## Adjustment of the volume per atom of AlGaInN3 (Imm2) by variation of the biaxial strain in the (001) plane

It is to be determined at which biaxial strain in the (001) plane a volume per atom of 13.023 Å³ ± 0.020 Å³ is obtained for AlGaInN3 (Imm2). PET-OMat-S calculations are run in UPET 0.3.1 for this. Only the settings 0, +1.2, +2.4 and +3.6 % can be used for the runs.

A starting run at 0 % yields 12.666 Å³.

Because stretching a crystal usually gives it more volume, a value that is too low indicates on which side the next setting should lie. The setting +1.2 % was taken and yielded 12.800 Å³.

About +3.2 % is obtained as a linear estimate from the last two runs. +3.6 % is the nearest setting available, and 13.019 Å³ is found there.

The target of 13.023 Å³ is reached within the tolerance. No further settings were tried.